# Worked example: finding the pressure at which TaRu2 (P6_422) reaches a chosen density

We want the pressure that brings the density of TaRu2 (P6_422) to 14.333 g/cm³, with a tolerance of 0.010 g/cm³. To find it, we run calculations with PBEsol in VASP at several settings. The available settings are limited to 0, 2, 4 and 6 GPa.

At 0 GPa, the first calculation gives 14.141 g/cm³. The current value is too low, and pressure raises the density. Both together point to 2 GPa as the next setting. Running it gives 14.240 g/cm³.

Drawing a straight line through the last two points, we expect the target near 3.9 GPa. We run the closest setting, 4 GPa, and get 14.338 g/cm³. That is close enough to the target of 14.333 g/cm³, and we can stop.

The runs described above are summarised below, from first to last.

| pressure (GPa) | density (g/cm³) |
|---|---|
| 0 | 14.141 |
| 2 | 14.240 |
| 4 | 14.338 |